# Finding the strain along [001] under uniaxial stress that gives ZrO2 (I4_1/amd) the wanted minimum optical phonon frequency

This page tracks a search: what strain along [001] under uniaxial stress brings the minimum optical phonon frequency of ZrO2 (I4_1/amd) to 131.53 cm⁻¹, to within 0.80 cm⁻¹? The calculations use PBEsol in VASP. We pick the answer from -1.5, 0, +1.5 and +3 %, because those are the only settings we can run.

The first run, at 0 %, gives 125.83 cm⁻¹.

This is too low, and one run does not show which way to go, so we try +1.5 % next. It gives 119.63 cm⁻¹.

The linear estimate from the last two runs points to about -1.4 %, so we run the nearest setting, -1.5 %, and get 131.57 cm⁻¹.

This meets the target of 131.53 cm⁻¹ within the tolerance, which ends the search after three runs.